The question is at which share of B replaced by C the lattice parameter a of Ta2B (I4/mcm) reaches 5.52 Å, to within 0.01 Å. We answer it by calculation with MACE-MPA-0 in MACE. We should keep in mind that runs can only be made at the following settings: 0, 25, 50, 75 and 100 %.

We begin at 0 % and obtain 5.75 Å. With the first run at one end of the range and its value too high, there is only one direction left to search. 25 % comes next and yields 5.70 Å. The last step went the right way but not far enough, so we go on to 50 %. This gives 5.64 Å. The straight line through the two most recent results crosses the target close to 100 %. So we run at 100 %, the nearest setting, and get 5.52 Å. With this the target of 5.52 Å is reached within the tolerance, and the search ends after four runs.

The table below lists every run described above, in the order in which they were made.

<table>
<tr><th>share replaced (%)</th><th>a (Å)</th></tr>
<tr><td>0</td><td>5.75</td></tr>
<tr><td>25</td><td>5.70</td></tr>
<tr><td>50</td><td>5.64</td></tr>
<tr><td>100</td><td>5.52</td></tr>
</table>